My question here is simple: what share of Nd replaced by La brings the lattice parameter a of Nd2Zr2O7 (Fd-3m) to 10.826 Å, give or take 0.005 Å? To find out, I ran MACE-MPA-0 calculations in MACE 0.3.16. The settings available to me were limited to 0, 25, 50, 75 and 100 %.

I began with 50 %, which gives 10.839 Å. The result is too high, and I do not yet know which way to turn. At 100 %, I get 10.884 Å. Drawing a straight line through the last two results, I expect the target near 36 %. I ran the closest available setting, 25 %, and got 10.816 Å. In the end no setting did the job. 25 % and 50 % are neighbours in the range, and the target of 10.826 Å lies between their results, but neither lands within the tolerance. The closer of the two is 25 %, with 10.816 Å. A straight line between them would reach the target at about 36 %.